## Selection of a crystal by density of states near the Fermi level from films that contain titanium

Calculations with PBE in VASP 6.6.1 are made for one candidate at a time, to find which of 13 films that contain titanium has a density of states near the Fermi level of 0.373 states/eV per atom within 0.030 states/eV per atom. The mean nearest-neighbour distance of each candidate is known from earlier calculations and is listed below.

| candidate | crystal structure | film | mean nearest-neighbour distance (Å) |
|---|---|---|---|
| TiNiSi(001) | P4/nmm | 18.6 Å | 2.44 |
| Ti2CN(10-10) | R-3m | 3.5 Å | 1.99 |
| TiC(110) | rock salt | 6.1 Å | 2.03 |
| TiCoSi(001) | Pnma | 6.9 Å | 2.36 |
| ZrTiSi4(110) | F222 | 6.4 Å | 2.50 |
| Ti2Zn(110) | I4/mmm | 10.6 Å | 2.72 |
| Ti5Se2S3(11-20) | – | 8 Å, Se at the surface | 2.46 |
| TiTa2Si4Ge2(001) | C222 | 6.7 Å | 2.59 |
| TiTa2NbSi4(100) | – | 7 Å, Nb at the surface | 2.58 |
| TiSi2(100) | Fddd | 8.4 Å | 2.49 |
| Ti3Al(10-10) | – | 11 Å, Al at the surface | 2.64 |
| TiAlCoNi(110) | P4mm | 4.2 Å | 2.42 |
| HfTiC2(11-20) | R-3m | 8.0 Å | 2.15 |

For films that contain titanium, a larger mean nearest-neighbour distance has mostly been found together with a higher density of states near the Fermi level. The next candidate is chosen on this basis. As the first candidate, Ti3Al(10-10) is calculated, and its density of states near the Fermi level comes out as 1.125 states/eV per atom. The value lies above the target. The next candidate, HfTiC2(11-20), has a smaller mean nearest-neighbour distance (2.15 Å) and yields 0.399 states/eV per atom. This crystal is therefore the one sought, and the search is ended.